Our goal here is a mean nearest-neighbour distance of 2.551 Å for In2SeS (single layer), within 0.008 Å. We vary the share of In replaced by Ga and calculate each setting with PBEsol in GPAW. The settings we can actually compute are 0, 33.3, 66.7, 83.3 and 100 %, and that is the full list.

At 66.7 %, our first calculation gives 2.414 Å. That lands below the target. To see which way to go, we run a second time at 33.3 % and get 2.476 Å. We move in the right direction, just not far enough. Next comes 0 %, and it gives 2.555 Å. We are within the tolerance now, so we can stop. In total it takes three runs. An interpolation between the runs gives about 1.7 % for exactly 2.551 Å.

This table collects the runs described above, in the order we did them.

| share replaced (%) | mean nearest-neighbour distance (Å) |
|---|---|
| 66.7 | 2.414 |
| 33.3 | 2.476 |
| 0 | 2.555 |